### Search over the biaxial strain in the (001) plane for a target volume per atom of NaAlSi (P4/nmm)

The biaxial strain in the (001) plane at which the volume per atom of NaAlSi (P4/nmm) reaches 21.671 Å³, within 0.030 Å³, is sought by calculations with PET-OMat-S in UPET. No settings other than 0, +0.75, +1.5 and +2.25 % were considered in the runs.

A first run at 0 % gives 21.001 Å³.

So far the value is too low. +0.75 % is tried next, since stretching a crystal usually gives it more volume. It gives 21.229 Å³.

Linear estimation from the last two results gives about +2.20 %. At +2.25 %, the nearest setting available, 21.660 Å³ is obtained.

With 21.660 Å³ at +2.25 %, the target is reached, and the search is completed after three runs.